The search looked for a linear thermal expansion coefficient at 300 K of 22.84 ×10⁻⁶/K, within 0.80 ×10⁻⁶/K, among 10 crystals of two elements. Each candidate was calculated in turn in VASP at the PBEsol level.

The following table lists the bulk modulus of every candidate, as obtained in earlier calculations.

```
candidate	bulk modulus (GPa)
Ga2O3 (R-3c)	218.86
IrRu2 (CdI2 type)	362.09
Ag3Pt (Cu3Au type)	153.23
YAl (CsCl type)	67.80
MoC (P6_3/mmc)	292.59
CoSb (NiAs type)	152.79
SrLi (CsCl type)	12.88
K3Sb (P6_3/mmc)	13.02
LiAg (I4_1/amd)	53.04
PdRu (P4/mmm)	272.73
```

In earlier results for crystals of two elements, those with a higher bulk modulus tended to have a smaller linear thermal expansion coefficient at 300 K. Candidates were chosen with this in mind.

The first candidate was K3Sb, whose linear thermal expansion coefficient at 300 K came out as 30.04 ×10⁻⁶/K. The result was too high, so a crystal with a higher bulk modulus was taken next: CoSb, whose bulk modulus is 152.79 GPa. It gave 9.88 ×10⁻⁶/K. Drawing a straight line through the previous two results pointed to a bulk modulus of about 62.94 GPa. Among those left, YAl (67.80 GPa) was closest. Its result was 12.51 ×10⁻⁶/K. Too low. The search moved to a lower bulk modulus and chose LiAg, at 53.04 GPa, which gave 22.57 ×10⁻⁶/K. This crystal matched the target of 22.84 ×10⁻⁶/K, and the search was ended after four runs.